One candidate at a time, calculations with PET-OMat-S in UPET determine the volume per atom until one of 9 crystals that contain indium gives 13.103 Å³ within 0.600 Å³. The table below gives the known mean atomic mass for all candidates.

| candidate | structure | mean atomic mass (u) |
|---|---|---|
| In2BiSb3 | P-6m2 | 134 |
| ScAlIn4N6 | P3m1 | 51 |
| In4CuAu | P4/mmm | 120 |
| In3Sn | I4/mmm | 116 |
| Ga4InN5 | I-4m2 | 46 |
| Ga5In3N8 | Pm | 50 |
| In2Ni2Cu | P3m1 | 82 |
| InCuO2 | P3m1 | 53 |
| InIr | CsCl type | 154 |

Among crystals that contain indium, a higher mean atomic mass mostly goes with a larger volume per atom, according to earlier results. The search uses this to choose candidates.

1. The first result, for InCuO2, is 14.368 Å³.
2. Since the value lies above the target, the search picks Ga4InN5, whose mean atomic mass of 46 u is lower. It gives 12.551 Å³.

The search ends here, after two runs, with this crystal as the answer.